**Cu (fcc): biaxial strain in the (001) plane required for a target volume per atom**

For Cu (fcc), the biaxial strain in the (001) plane giving a volume per atom of 10.651 Å³ within 0.005 Å³ is located with LDA calculations in SIESTA 5.4.2. Runs exist for -2.25, -1.5, -0.75 and 0 % and for no other setting.

Starting at 0 %, the result is 10.758 Å³. The value so far is too high. Since stretching a crystal usually gives it more volume, the next setting is -0.75 %, which gives 10.729 Å³. A straight line through the last two runs reaches the target at about -2.77 %. The nearest available setting, -2.25 %, gives 10.652 Å³. The target of 10.651 Å³ is thus met within tolerance, after three runs.

Below, each run is listed in the order in which it was carried out.

```
strain (%)  volume per atom (Å³)
0                         10.758
-0.75                     10.729
-2.25                     10.652
```